Which biaxial strain in the (110) plane gives Zr2Hf2NbN5 (I4/mmm) the in-plane stress we want

Using PBE in VASP 6.6.1, we look for the biaxial strain in the (110) plane at which Zr2Hf2NbN5 (I4/mmm) reaches an in-plane stress of −14.6 GPa, allowing 1.0 GPa either way. The available settings are -2, -1, +1 and +2 %, and no others can be run.

Starting at +1 %, we get 6.0 GPa. Given that more stretching needs more tensile stress, and with the last value too high, the search moves on to −1 %. That run gives −6.9 GPa. From a straight line through the last two points, the target should be at roughly −2.2 %. At −2 %, the nearest setting, we get −14.7 GPa. That lands within the tolerance, so we are done after three runs.